# Searching crystals of four elements for a given volume per atom

I look for a volume per atom of 21.795 Å³, within 0.600 Å³, among 9 crystals of four elements. The calculations are done with r2SCAN in VASP 6.6.1, one crystal at a time.

For every candidate the mean atomic mass is known in advance, as the following table shows.

\begin{tabular}{lr}
\hline
candidate & mean atomic mass (u) \\
\hline
NaAuBrCl (R3m) & 83.83 \\
Ga4Sb2AsP (Pm) & 78.54 \\
AlIn4As3N2 (Cm) & 73.90 \\
Ba2ZnGe2O7 (P-42\_1m) & 49.77 \\
RbSn2P3O12 (R-3) & 33.77 \\
NbAlPb2O6 (Amm2) & 63.03 \\
Ba3Sr2CaO6 (P-62m) & 60.28 \\
NaIn2AgSe4 (I-4) & 84.55 \\
Mg2AlAgS4 (Ama2) & 38.96 \\
\hline
\end{tabular}

Earlier results for crystals of four elements show that those with a higher mean atomic mass mostly have a larger volume per atom. I use this to guide my choice. The first candidate is NaIn2AgSe4. It gives 29.258 Å³. The result is too high. The next candidate should have a lower mean atomic mass, so I take NbAlPb2O6, with 63.03 u, and obtain 12.306 Å³. A straight line through the last two results puts the target at a mean atomic mass of about 75.08 u. Of the crystals left, AlIn4As3N2 comes nearest, at 73.90 u, and it gives 21.869 Å³. That is within the tolerance, so this is the crystal I was looking for.